We have 11 crystals that contain gallium and want the one whose band gap is 1.9 eV, within 0.1 eV. Each candidate gets its own rSCAN calculation in VASP 6.6.1, one after another. The geometries used here come from an earlier relaxation with PBEsol. Each candidate's mean atomic mass is already available, as listed here:

| candidate | mean atomic mass (u) |
|---|---|
| Nb2GaCo3 (P6_3/mmc) | 72 |
| AlGa3In2AsP5 (Cm) | 58 |
| Ga2Ir (P4/mmm) | 111 |
| GaAlN2 (P4/mmm) | 31 |
| GaIn4Sb2As3 (R3m) | 100 |
| LiGa2AgS4 (I-42m) | 48 |
| Al3Ga3InSb7 (Cm) | 90 |
| AlGa2InAsP3 (Pm) | 56 |
| NbGaF8 (Cmmm) | 31 |
| AlGa2P3 (P3m1) | 43 |
| BaGa2CdPd (P4/nmm) | 99 |

What guides the choice is a trend in earlier results for crystals that contain gallium: where the mean atomic mass is higher, the band gap is mostly smaller.

Beginning with BaGa2CdPd, we get a band gap of 0.0 eV. The value is too low. The next choice is therefore AlGa2InAsP3, which has a lower mean atomic mass of 56 u, and its result is 1.3 eV. Since that is too low, AlGa2P3, with a lower mean atomic mass of 43 u, is next. Result: 1.9 eV. With that result, close to 1.9 eV, this crystal is the one the search was looking for.